Working out the biaxial strain in the (0001) plane needed for a given band gap in ZnS (wurtzite)

We used SIESTA with revPBE+D3(BJ) to work out which biaxial strain in the (0001) plane gave ZnS (wurtzite) a band gap of 2.47 eV, allowing 0.01 eV either way. Only the settings 0, +1, +2 and +3 % are admissible for the calculations.

We started at 0 % and got 2.62 eV. That first run, at the outermost setting, gave a value that was too high. Nothing lay past it, so we went the other way to +2 %, and the result was 2.47 eV. That was within the tolerance, so we stopped there.